Finding the share of Ga replaced by Al that gives Ga2InN3 (Cm) a wanted mean nearest-neighbour distance

At which share of Ga replaced by Al does the mean nearest-neighbour distance of Ga2InN3 (Cm) reach 1.928 Å, within 0.003 Å? We answer this with PET-OMat-S+D3(BJ) calculations in UPET. The choice is limited to 0, 25, 50, 75 and 100 %, the only settings at which runs can be made.

The first run, at 50 %, gives 1.948 Å. That is too high, and one run does not show which way to go, so we try 0 %. It gives 1.986 Å. A straight line through the last two runs reaches the target at about 76 %. The nearest available setting is 75 %, which gives 1.942 Å. From the last two runs, a linear estimate puts the target at about 99 %. At 100 %, the nearest available setting, the result is 1.930 Å. This meets the target within the tolerance, and the search ends.